The question addressed here is which of 10 crystals of three elements has a band gap of 0.5 eV, within 0.1 eV. The band gap is calculated with PW91 in GPAW, one candidate at a time. Prior to these calculations, all structures were relaxed with PBE.

The following table gives the mean atomic mass of every candidate, which is known in advance.

| candidate | structure | mean atomic mass (u) |
|---|---|---|
| ZrTiO4 | I4_1/amd | 34 |
| ZnCO3 | R-3c | 25 |
| Na3AuBr4 | I4/mmm | 73 |
| WPb3S6 | Fm-3m | 100 |
| TiGeO4 | Cmmm | 31 |
| ScRuP | P-62m | 59 |
| Mg2TeS | Cm | 52 |
| RbAgO | I4/mmm | 70 |
| MnFe2Ni3 | P2/m | 57 |
| In2CO | P3m1 | 64 |

Among crystals of three elements, a higher mean atomic mass has mostly gone with a smaller band gap in earlier results, and the search makes use of this.

The search begins with WPb3S6, which gives 0.0 eV. With the value too low, RbAgO is chosen next for its lower mean atomic mass of 70 u. Its result is 1.5 eV. Since the value is too high, a candidate with a higher mean atomic mass follows, namely Na3AuBr4 with 73 u. The calculation gives 0.5 eV. Having reached the target after three runs, the search ends with this crystal.